We search among 13 crystals of 5 elements for one with an effective electron mass of 0.09 mₑ within 0.02 mₑ, computing one candidate at a time with PBEsol in VASP. Earlier calculations give the band gap for every candidate, as the following table shows.

\begin{tabular}{lrr}
\hline
candidate & structure & band gap (eV) \\
\hline
ScTaSiGeO8 & I-4m2 & 3.81 \\
KLaSiCO6 & Pmn2\_1 & 3.74 \\
Y3AlGaIn3N8 & C222 & 0.71 \\
Ca3Li3SbAsP & P-6 & 0.95 \\
ScAlGa3InN6 & Cm & 1.67 \\
Cd5PbTeSeS4 & Cm & 1.20 \\
KSrHfBiO6 & F-43m & 1.54 \\
CaMgAlAgS4 & I-4 & 2.16 \\
BaSrZrHfO6 & R-3m & 3.36 \\
Al3In3Sb2As2P2 & Cm & 0.52 \\
ScAl4Ga2InO12 & Pm & 2.90 \\
CaAlSnBO6 & R3 & 3.01 \\
Mg7Zn2CdSe4S6 & P1 & 2.06 \\
\hline
\end{tabular}

The choice follows a trend seen in earlier results for crystals of 5 elements. Those with a larger band gap mostly also have a larger effective electron mass. For CaMgAlAgS4, the first candidate, we obtain an effective electron mass of 0.25 mₑ. Since the result is too high, we go to a smaller band gap: ScAlGa3InN6, at 1.67 eV, gives 0.20 mₑ. From a linear estimate through the last two points, the target lies at a band gap of about 0.59 eV. Al3In3Sb2As2P2, at 0.52 eV, comes closest and returns 0.09 mₑ. This crystal is the one the search looks for, and the search ends after three runs.